### The transverse speed of sound of crystals of three elements: a search for a given value

Which of 11 crystals of three elements has a transverse speed of sound of 2.6 km/s, within 0.2 km/s, is examined here with GFN1-xTB in tblite 0.8.0, the transverse speed of sound being calculated for one candidate at a time.

Known values of the mean atomic mass for the candidates are collected in the following table.

```
candidate  structure  mean atomic mass (u)
Si7Ge2Sn7       P3m1                  73.3
TiVC2          Fd-3m                  30.7
Al2AsP         P-3m1                  40.0
SiGeC6         P-4m2                  21.6
B5P4N             Cm                  19.2
Ga5As2P3         R3m                  59.1
B6As5N          P31m                  37.8
Al3As2P         P3m1                  43.6
In4AsP3           Cm                  78.4
Al3AsP2        I-4m2                  36.3
GaAlAs2       Pmn2_1                  61.6
```

Earlier results for crystals of three elements show that those with a higher mean atomic mass mostly have a lower transverse speed of sound. This trend was used to guide the choice of candidates. Calculation of SiGeC6 as the first candidate yields 7.0 km/s. This result is too high, so a crystal with a higher mean atomic mass is taken next: Si7Ge2Sn7, with a mean atomic mass of 73.3 u. It gives 2.0 km/s. A linear estimate from the two most recent results suggests a mean atomic mass of roughly 67.1 u. The closest candidate left is GaAlAs2, at 61.6 u, which yields 2.5 km/s. This crystal is therefore the one that was sought, and the search was concluded after three runs.